For Sn (I4_1/amd), which biaxial strain in the (001) plane gives a c-axis product of resistivity and mean free path of 9.279 ×10⁻¹⁶ Ω m², within 0.040 ×10⁻¹⁶ Ω m²? I find out by running PBEsol calculations in VASP. Keep in mind that the calculations cover just -1, 0, +1 and +2 %. Values in between were not computed.

I start at 0 % and get 9.194 ×10⁻¹⁶ Ω m². This is too low, and one run does not tell me which way to go. So I make a second run at +2 %, which gives 9.383 ×10⁻¹⁶ Ω m². According to a linear estimate from the last two runs, about +0.9 % should hit the target. The nearest available choice is +1 %. It yields 9.379 ×10⁻¹⁶ Ω m². No setting reaches the target within the tolerance. The neighbouring settings 0 % and +1 % give results on either side of 9.279 ×10⁻¹⁶ Ω m², but neither is close enough. The closest is 0 %, with 9.194 ×10⁻¹⁶ Ω m². A straight line between the two results reaches 9.279 ×10⁻¹⁶ Ω m² at about +0.5 %.